The task is to find, among 11 crystals of space group R3m, one whose minimum optical phonon frequency equals 112 cm⁻¹ within 3 cm⁻¹. Each candidate is calculated in turn with the unnamed plane-wave code at the r2SCAN level. For each candidate, the volume per atom from earlier calculations is given in the table below.

```
candidate    volume per atom (Å³)
CuInS2                      21.24
SrZrO2                      19.15
TiNbMoC2                    12.16
AlGa2In2P5                  22.46
ZnSnN2                      13.59
Al4Sb3As                    27.78
WMoN                        12.01
AlGa2In2As5                 25.02
In7Sb6As                    34.25
In4SbAs2P                   29.40
AlGa2In2Sb5                 31.51
```

The choice is guided by earlier results for crystals of space group R3m, in which the minimum optical phonon frequency is mostly lower where the volume per atom is larger.

The first crystal calculated is In4SbAs2P, with a minimum optical phonon frequency of 32 cm⁻¹. Since the result is too low, a smaller volume per atom is required. The candidate ZnSnN2 (13.59 Å³) gives 95 cm⁻¹. As the value lies below the target, WMoN is selected, having a smaller volume per atom of 12.01 Å³. It gives 113 cm⁻¹. This crystal is accordingly taken as the one that was looked for, and no further crystals are examined.